**Screening crystals that contain sulfur by minimum direct gap**

Which of 17 crystals that contain sulfur has a minimum direct gap of 2.3 eV, within 0.1 eV? The minimum direct gap is calculated with LDA in SIESTA 5.4.2, one candidate at a time. All calculations use structures previously relaxed with r2SCAN.

Each candidate's mean atomic mass is known in advance and listed below.

| candidate | structure | mean atomic mass (u) |
|---|---|---|
| ZnS | P6_3mc | 48.72 |
| ZrS2 | Pca2_1 | 51.78 |
| MgZn4S5 | Imm2 | 44.61 |
| ZnAg2SnS4 | I-4 | 66.01 |
| Ga4CdAs4S | R3m | 72.30 |
| Zn2Hg2SeS3 | P3m1 | 88.39 |
| TlAgS | Pnma | 114.77 |
| NaGaHg2Se3S | Cm | 95.36 |
| Mg3Cd3Te4S2 | Pm | 82.06 |
| RuS2 | Pnnm | 55.06 |
| Zn3Cd3Te4S2 | Pm | 92.32 |
| GeSnSeS | R3m | 75.59 |
| Cd5HgS6 | Cm | 79.58 |
| ZnAlGaS4 | I-4 | 41.48 |
| Ag3PS4 | Pmn2_1 | 60.35 |
| NaSbS2 | C2/m | 52.22 |
| CuSiAsS | R3m | 49.65 |

Among crystals that contain sulfur, earlier results link a higher mean atomic mass to a smaller minimum direct gap in most cases. The search uses this. First calculated is Cd5HgS6: 0.7 eV. This is too low, so the next candidate has a lower mean atomic mass: ZnAlGaS4, at 41.48 u. It gives 2.9 eV. A linear estimate gives a mean atomic mass of about 51.87 u for the target. Among those left, ZrS2 with 51.78 u is closest, and its value is 1.0 eV. The last two results, joined by a straight line, place the target at a mean atomic mass of about 44.73 u. MgZn4S5, at 44.61 u, is nearest and gives 2.3 eV. That matches the target of 2.3 eV, so this is the crystal sought. The search ends after four runs.